### The strain along [100] under uniaxial stress at which W3MoS8 (Imm2) reaches a target density

The question is which strain along [100] under uniaxial stress gives W3MoS8 (Imm2) a density of 7.082 g/cm³, within 0.007 g/cm³. It is answered by calculations with PET-MAD-S 1.6+D3(BJ), carried out in UPET 0.3.1. Calculations are available only at the following settings: -3, -2, -1 and 0 %.

A first calculation at 0 % gives 6.989 g/cm³.

As the result to date is too low, and because stretching a crystal usually lowers its density, the search moves to -1 %. This gives 7.034 g/cm³.

The last two runs, joined by a straight line, point to about -2.1 %. The nearest setting that can be used is -2 %, giving 7.080 g/cm³.

This is within the tolerance, and the search ends after three runs.